Tuning the uniaxial stress of AgMo (Cmmm) through the strain along [100] under uniaxial stress

The question here is at which strain along [100] under uniaxial stress the uniaxial stress of AgMo (Cmmm) comes to -1.369 GPa, to within 0.100 GPa. Calculations with PBEsol in Quantum ESPRESSO are used to find it. Only the following settings can be computed: -3, -1.5, +1.5 and +3 %.

The first run, at -1.5 %, gives -0.678 GPa. The result is too high. Physics helps with the next choice here: more stretching needs more tensile stress. Following this, we move to -3 %, which gives -1.306 GPa. Since this falls within the tolerance, the search ends after two runs.